**SiGe3C4 (P-43m): biaxial strain in the (111) plane required for a given electronic permittivity**

This search determined the biaxial strain in the (111) plane at which the electronic permittivity of SiGe3C4 (P-43m) equalled 7.68 within 0.03, using PBEsol in Quantum ESPRESSO. Only the settings -3, -1.5, 0, +1.5 and +3 % were open to calculation.

Starting at 0 %, the calculation returned 7.78.

The result was too high, and by itself it could not show the direction to take. A run at −1.5 % followed and gave 7.66. The target of 7.68 was thereby met within the tolerance, and the search ended after two runs.